For InAs (zinc blende), the biaxial strain in the (001) plane is changed until the mean nearest-neighbour distance is 2.6318 Å, within 0.0020 Å. All runs are done with r2SCAN+D4 in VASP 6.6.1. Only the values -2, -1, 0, +1 and +2 % can be sampled in the calculations.

At 0 %, the first run gives 2.6358 Å.

The value so far is too high. We know that stretching a crystal usually moves its atoms apart. The next run therefore used −1 %. It gave 2.6281 Å.

The search stops here with no result within the tolerance. The neighbouring settings −1 % and 0 % bracket the target of 2.6318 Å. The closer one is −1 %, at 2.6281 Å. A linear estimate between them puts the target at about −0.5 %.